Which of 11 crystals that contain iridium has a density of 19.5 g/cm³, within 0.4 g/cm³? To answer this, PBEsol calculations in the unnamed code were run for one candidate at a time. The table below gives the known mean atomic mass of every candidate.

| candidate | structure | mean atomic mass (u) |
|---|---|---|
| Cu2Ir | CdI2 type | 106.44 |
| IrBi3 | Im-3 | 204.79 |
| LiCoIrSi | F-43m | 71.54 |
| Co12PdIr3 | P-6m2 | 86.89 |
| TlIr2Pb2 | P-3m1 | 200.64 |
| RhIr3 | C2/m | 169.89 |
| CuIrW2 | Pmm2 | 155.86 |
| NiIrSi2 | Pmc2_1 | 76.77 |
| CoIr2Sn3 | Cmmm | 133.25 |
| Ti2IrRuSi4 | Pm | 62.67 |
| Ir3Mo | P6_3/mmc | 168.15 |

The search drew on earlier results for crystals that contain iridium, in which a higher mean atomic mass mostly coincided with a higher density.

First, Cu2Ir was calculated. Its density came out as 14.1 g/cm³. Since the value fell short of the target, RhIr3 was chosen for its higher mean atomic mass of 169.89 u. Its result was 20.3 g/cm³. From the last two points, a straight line gave about 161.70 u for the mean atomic mass at the target. CuIrW2, with 155.86 u, was nearest among those left and gave 18.2 g/cm³. A linear estimate from the last two results placed the target near a mean atomic mass of 164.55 u. The closest candidate left was Ir3Mo, at 168.15 u, which gave 19.7 g/cm³. It matched 19.5 g/cm³ within the tolerance, which identified it as the crystal looked for. The search took four runs.